The target is a band gap of 3.208 eV within 0.200 eV. Candidates are 13 crystals that contain chlorine, calculated successively with PBE+D3(BJ) in CP2K. From earlier calculations, the candidates have the following formation energies:

```
candidate             formation energy (eV/atom)
NaMgHCl2 (P2/m)                          −1.3694
CsMgCl3 (P6_3/mmc)                       −2.1111
Cs3BiCl6 (Fm-3m)                         −1.7393
MgB2Cl8 (P-3m1)                          −1.0735
ZnCdNCl (P3m1)                           −0.1441
ZnPbNCl (P3m1)                           −0.2066
As2P5Cl3 (Cm)                            −0.1175
HgSCl (P2_1/m)                           −0.3321
AlAgBr2Cl2 (Cm)                          −1.1263
BiTeCl (P6_3mc)                          −0.6358
Na4MgTe2Cl2 (I4/mmm)                     −1.2630
SnPbNCl (R3m)                            −0.1351
Bi4S4I3Cl (Pm)                           −0.6462
```

For crystals that contain chlorine, earlier results link a higher formation energy mostly to a smaller band gap. This guides the selection.

The calculation begins with As2P5Cl3 and yields 0.000 eV. The value is too low. NaMgHCl2, with a lower formation energy (−1.3694 eV/atom), gives 4.328 eV. The linear estimate is a formation energy of about −1.0454 eV/atom. MgB2Cl8, whose formation energy is −1.0735 eV/atom, comes nearest and gives 3.292 eV. This crystal meets the target of 3.208 eV, ending the search after three runs.